Our task is to find, among 10 crystals that contain titanium, a crystal whose Debye temperature is 526.3 K, within 10.0 K. We use SevenNet-l3i5 in SevenNet and calculate one candidate after another. For every candidate, the mean atomic mass is known in advance:

\begin{tabular}{lrr}
\hline
candidate & structure & mean atomic mass (u) \\
\hline
TiCoRuSi6 & Imm2 & 41.8 \\
TiNbCo6 & P-6m2 & 61.8 \\
Ca2TiRuO6 & P4/mmm & 32.5 \\
TiVMnFe & P4mm & 52.4 \\
TiCoSi4 & Amm2 & 36.5 \\
ZrTi2NbSi8 & Cm & 42.0 \\
TiV3Mn4B4 & Amm2 & 38.6 \\
TiSiSn2O8 & Immm & 36.8 \\
Zr2HfTiN4 & Cm & 58.1 \\
Ti4Ni4Si3Ge & Pm & 48.6 \\
\hline
\end{tabular}

We can use a trend seen in earlier results for crystals that contain titanium. Those with a higher mean atomic mass mostly have a lower Debye temperature, which tells us where to look.

Our first candidate, TiNbCo6, gives 368.1 K.

Since the result is too low, the next candidate should have a lower mean atomic mass. We take Ti4Ni4Si3Ge (48.6 u) and get 458.7 K.

A linear estimate based on the last two results points to a mean atomic mass of about 38.8 u. We pick TiV3Mn4B4, whose mean atomic mass of 38.6 u is nearest among the remaining crystals, and get 664.8 K.

The linear estimate from the last two results is a mean atomic mass of about 45.3 u. Among those left, ZrTi2NbSi8 is nearest at 42.0 u, and its result is 530.6 K.

So this is the crystal we were looking for, and the search stops here after four runs.